Finding the strain along [001] under uniaxial stress at which PbTiO3 (P4mm) attains a target mean nearest-neighbour distance

The question here is at which strain along [001] under uniaxial stress the mean nearest-neighbour distance of PbTiO3 (P4mm) reaches 1.9988 Å, within 0.0007 Å. I answered it with PBEsol calculations in VASP 6.6.1. I could run the calculations only at the following settings: -3.6, -2.4, -1.2 and 0 %.

A first run at -2.4 % resulted in 2.0079 Å.

Too high a value and no indication of direction led to a second run, at 0 %, which yielded 1.9991 Å.

Since this value lies within the tolerance, no further runs were needed, and the search took two runs in total.